**Finding a target transverse speed of sound among crystals that contain rhodium**

The task is to find, among 11 crystals that contain rhodium, one whose transverse speed of sound is 1.067 km/s within 0.040 km/s. The transverse speed of sound comes from SevenNet-0 calculations in SevenNet, run for one candidate at a time.

Here is the mean nearest-neighbour distance of each candidate, taken from earlier calculations:

```
candidate,structure,mean nearest-neighbour distance (Å)
RhSb3,Im-3,2.6457
CuRh,WC type,2.6504
ThRh2,cubic Laves,2.8644
TiCoRhRu,Pmmm,2.6297
NiPtRhRu,Pmmm,2.6553
RhW,WC type,2.7481
ThAlRh,P-62m,2.8189
Al2CoRh,Heusler,2.5469
LiLuRhSb,F-43m,2.8507
AlRhRu,Pmmm,2.5515
MnGaNiRh,Pmmm,2.6104
```

For crystals that contain rhodium, earlier results link a larger mean nearest-neighbour distance to a lower transverse speed of sound in most cases. This is used to pick the next candidate.

The first candidate is TiCoRhRu, with a transverse speed of sound of 2.090 km/s. Too high. The next candidate is LiLuRhSb, whose mean nearest-neighbour distance is larger at 2.8507 Å, and it gives 1.485 km/s. The result is above the target, so I moved to a crystal with a larger mean nearest-neighbour distance, namely ThRh2 at 2.8644 Å. It gives 1.065 km/s. That matches the target within the tolerance, so the search stops with this crystal.